## A search over pressure for a chosen Poisson's ratio of ZrInCu2 (Heusler)

For ZrInCu2 (Heusler), the question was at which pressure its Poisson's ratio would equal 0.321, to within 0.001. Runs with PBEsol in VASP were made to answer it. The calculations were restricted to the settings 0, 2, 4, 6 and 8 GPa, and no other values were accessible.

Starting at 0 GPa, the first result was 0.316.

Since the first run was at the limit of the range and gave too low a value, every remaining candidate lay on one side of it. The following run used 4 GPa and returned 0.321.

This was within the tolerance, and the search ended there.